**Finding the pressure that gives MgZnO2 (Cm) its wanted density**

The task: find the pressure that gives MgZnO2 (Cm) a density of 4.440 g/cm³, within 0.009 g/cm³. We use PBEsol in VASP 6.6.1. Only the settings 0, 2, 4 and 6 GPa are available for a run, and the search stays within them.

A first run at 0 GPa returns 4.262 g/cm³. At this point the value is too low. The next run uses 4 GPa, because pressure raises the density, and it gives 4.386 g/cm³. From a straight line through the last two points, the target lies at about 5.7 GPa. The nearest setting, 6 GPa, gives 4.444 g/cm³. This lies within the tolerance, so the search stops after three runs.